# Cu6SbAsS8 (Pm): in-plane stress as controlled by biaxial strain in the (100) plane

Using PET-OMAD-S in UPET, the biaxial strain in the (100) plane was adjusted from run to run to bring the in-plane stress of Cu6SbAsS8 (Pm) to 3.216 GPa, within 0.300 GPa. The available settings are limited to -2.4, -1.2, +1.2 and +2.4 %.

Run 1 is at -1.2 % and gives -1.755 GPa. The current value is too low, and more stretching needs more tensile stress. The search therefore continued with +1.2 %, which produced 1.693 GPa.

Drawing a straight line through the last two results puts the target near +2.3 %. At +2.4 %, the nearest setting available, the value is 3.342 GPa. The result falls within the tolerance, which completes the search.